Screening crystals of three elements by minimum direct gap

Calculations with TPSS in VASP 6.6.1, made for one candidate at a time, are to find which of 10 crystals of three elements has a minimum direct gap of 3.41 eV, within 0.10 eV. The crystal structures had been relaxed beforehand with PBE. The candidates and their known mean atomic masses are as follows.

```
candidate                  mean atomic mass (u)
Pb2TeS (P4/mmm)                          143.51
Al3Sb2As (P-4m2)                          66.56
MoTe2O9 (Cmmm)                            41.26
La4Zr3O12 (R-3)                           53.75
TiSiO4 (Pmma)                             23.32
Ta3VO10 (Pm)                              53.84
BaTiO3 (cubic perovskite)                 46.64
Y2ZnO4 (R3m)                              43.88
SrSnO3 (Imma)                             50.87
Mg5Zn2O7 (C2/m)                           26.02
```

Among crystals of three elements, a higher mean atomic mass has mostly gone together with a smaller minimum direct gap in earlier results, and the choice of candidates follows this trend.

The search starts with Y2ZnO4, which gives 2.42 eV. This is too low, so a crystal with a lower mean atomic mass comes next: TiSiO4, with a mean atomic mass of 23.32 u. It gives 3.46 eV. This crystal is therefore the one sought, and the search ends.